Screening of crystals of space group C2 for a specified mean nearest-neighbour distance

To find which of 14 crystals of space group C2 reaches a mean nearest-neighbour distance of 2.33 Å to within 0.03 Å, candidates were calculated in turn using PBEsol as implemented in the unnamed plane-wave code.

The following table lists the candidates with their previously known mean atomic masses.

\begin{tabular}{lr}
\hline
candidate & mean atomic mass (u) \\
\hline
ZrPdSi2Ge2 & 66.51 \\
YScTa2O8 & 51.98 \\
ZrRuSi2Ge2 & 65.62 \\
AlGa2Ag3Se6 & 80.32 \\
Ga3In2N5 & 50.88 \\
Cu2B2Te3S & 70.45 \\
ZnAg2SiSe2S2 & 66.41 \\
Ni3Sb2PBr & 75.78 \\
Ni3Pd3C2 & 64.92 \\
Ge3Sn3N8 & 49.01 \\
Hf6Ta2Si2GeC & 131.14 \\
YScF6 & 30.98 \\
SnC3O8 & 23.56 \\
Al2Ag2Se3S & 67.33 \\
\hline
\end{tabular}

Earlier results for crystals of space group C2 show that those with a higher mean atomic mass mostly have a larger mean nearest-neighbour distance, and this trend guided the choice.

The search begins with YScF6, which gives 2.06 Å. Since the value falls short of the target, the next candidate is Ga3In2N5, whose mean atomic mass is higher at 50.88 u. Its result is 1.99 Å. With Ga3In2N5, the result moved away from the target despite the rule of thumb, a sign that the mean atomic mass does not account for everything. As the value is below the target, Ni3Sb2PBr is chosen next for its higher mean atomic mass of 75.78 u, and it gives 2.32 Å. Its result meets the target of 2.33 Å within the tolerance, which identifies it as the crystal sought.